**A screen of crystals of four elements for a target longitudinal speed of sound**

Among 10 crystals of four elements, we look for one with a longitudinal speed of sound of 5.251 km/s, within 0.100 km/s, calculating the longitudinal speed of sound with MACE-MPA-0 in MACE for one candidate at a time. We start from the mean nearest-neighbour distance values of the candidates, which earlier calculations have already provided.

| candidate | structure | mean nearest-neighbour distance (Å) |
|---|---|---|
| Zn3Cd3SeS5 | P3m1 | 2.4442 |
| KSr2AsCl2 | P-6m2 | 3.1338 |
| AlGa2As2P | P3m1 | 2.4272 |
| Sc2AlIn2N5 | R3m | 2.2271 |
| Al4Ni2PtIr | Pmm2 | 2.5149 |
| ZnAg2SnS4 | I-42m | 2.4399 |
| CdSnSeS | P4/mmm | 2.8641 |
| Al3NiIrRu | P4mm | 2.5492 |
| Ti5GeSnC5 | Cm | 2.1084 |
| TiCo3Pt3Mo | P-4m2 | 2.6449 |

For crystals of four elements, earlier results indicate that the longitudinal speed of sound is mostly lower where the mean nearest-neighbour distance is larger. We rely on this when choosing candidates.

Calculating CdSnSeS first, we find a longitudinal speed of sound of 3.629 km/s.

Since the value is too low, the next candidate should have a smaller mean nearest-neighbour distance. We chose Al4Ni2PtIr, with 2.5149 Å, and found 5.220 km/s.

The result falls within the tolerance, so this is the crystal the search was after.